At which biaxial strain in the (001) plane does the strain normal to the plane of Cs2PtCl6 (Fm-3m) reach −0.649 %, within 0.100 %? I answer this question with PBEsol calculations in VASP 6.6.1. The settings at which I am able to carry out runs are -1.5, -0.75, +0.75 and +1.5 %.

At −0.75 % the calculation gives 0.631 %. My result is too high at this point. Since a crystal that is stretched in a plane usually gets thinner across it, the next setting should be +1.5 %. It gives −1.296 %.

A linear estimate based on the last two runs gives about +0.74 %. Since +0.75 % is the nearest setting available, I run it and find −0.645 %. This is within the tolerance, so the search ends here.